One candidate at a time, PBE+D3(BJ) runs in GPAW look for a crystal among 15 point defects in crystals that contain selenium with a change in volume per atom of 0.56 %, within 0.10 %. The table lists the distance to the site's neighbours of each candidate, as known from earlier calculations.

```json
[
  {"candidate": "Al4TeSeS2", "crystal structure": "P3m1", "defect": "Cl-doped, cell of 32 atoms", "mean distance to neighbours (Å)": 2.627},
  {"candidate": "Al2SeS", "crystal structure": "P-6m2", "defect": "25% P", "mean distance to neighbours (Å)": 2.257},
  {"candidate": "GaInSe2", "crystal structure": "R3m", "defect": "12.5% Sb", "mean distance to neighbours (Å)": 2.803},
  {"candidate": "W2Mo2SeS7", "crystal structure": "P3m1", "defect": "Sb-doped, cell of 48 atoms", "mean distance to neighbours (Å)": 2.762},
  {"candidate": "Mo2SeS3", "crystal structure": "P-6m2", "defect": "Fe-doped, cell of 36 atoms", "mean distance to neighbours (Å)": 2.370},
  {"candidate": "MoSe2", "crystal structure": "P6_3/mmc", "defect": "Ta-doped, −2% biaxial strain in the (0001) plane, cell of 24 atoms", "mean distance to neighbours (Å)": 2.545},
  {"candidate": "TaInSe2S2", "crystal structure": "Pm", "defect": "Sn-doped, cell of 24 atoms", "mean distance to neighbours (Å)": 2.643},
  {"candidate": "Ga4SeS3", "crystal structure": "P3m1", "defect": "I-doped, cell of 32 atoms", "mean distance to neighbours (Å)": 2.821},
  {"candidate": "Ga8Se5S3", "crystal structure": "P3m1", "defect": "Fe-doped, cell of 48 atoms", "mean distance to neighbours (Å)": 2.397},
  {"candidate": "W3SeS5", "crystal structure": "Cm", "defect": "Mo-doped, cell of 27 atoms", "mean distance to neighbours (Å)": 2.429},
  {"candidate": "Mo3SeS5", "crystal structure": "Cm", "defect": "20% Cl", "mean distance to neighbours (Å)": 2.538},
  {"candidate": "Se", "crystal structure": "P3_221", "defect": "5.56% Te", "mean distance to neighbours (Å)": 2.621},
  {"candidate": "WMoSe4", "crystal structure": "Pmma", "defect": "P-doped, cell of 24 atoms", "mean distance to neighbours (Å)": 2.408},
  {"candidate": "Ga2SeS", "crystal structure": "P3m1", "defect": "Ge-doped, cell of 32 atoms", "mean distance to neighbours (Å)": 2.470},
  {"candidate": "PtSeS", "crystal structure": "P2/m", "defect": "25% Sb", "mean distance to neighbours (Å)": 2.654}
]
```

Earlier results for point defects in crystals that contain selenium show that a larger distance to the site's neighbours mostly goes with a larger change in volume per atom, which guides the choice.

First up is PtSeS with 25% Sb, at 2.54 %.

To come down, the next choice is Fe-doped Ga8Se5S3, whose distance to the site's neighbours of 2.397 Å is smaller. It gives −0.67 %.

A straight line through the last two results puts the target at a distance to the site's neighbours of about 2.495 Å. Of those left, Ge-doped Ga2SeS comes nearest (2.470 Å) and gives 0.62 %.

With 0.62 %, Ge-doped Ga2SeS meets the target of 0.56 % after three runs.